Task: find the thickness of a film with (10-10) faces at which the density of states near the Fermi level of W2Mo (P-3m1) reaches 0.601 states/eV per atom, within 0.020 states/eV per atom. Calculations use PBE in GPAW 26.7.0 with local orbitals. Before these calculations, the structures were relaxed with LDA. The run grid is fixed at 3.8, 7.7, 11.5 and 15.4 Å. Points between these settings cannot be run.

Start at 7.7 Å. Result: 0.884 states/eV per atom.

That is too high. One run does not show which way to go, so a second run is made at 3.8 Å. It gives 0.990 states/eV per atom.

That step moved away from the target. A run on the other side, at 15.4 Å, gives 0.589 states/eV per atom.

That meets the target of 0.601 states/eV per atom within the tolerance. No further runs are needed.